# Search over strain along [1-100] under uniaxial stress for a target volume per atom in MgCd4Te5 (R3m)

This search looks for the strain along [1-100] under uniaxial stress that brings the volume per atom of MgCd4Te5 (R3m) to 34.184 Å³ within 0.010 Å³. All runs use SG4 in VASP. Only the settings 0, +0.75, +1.5 and +2.25 % were available for the runs.

A first run is made at 0 % and gives 34.034 Å³. With the value too low, the choice of the next setting follows from the fact that stretching a crystal usually gives it more volume. It is +1.5 %, with a result of 34.186 Å³.

Here the target of 34.184 Å³ is met within the tolerance, after two runs in total. For exactly 34.184 Å³, interpolation between the runs gives about +1.480 %.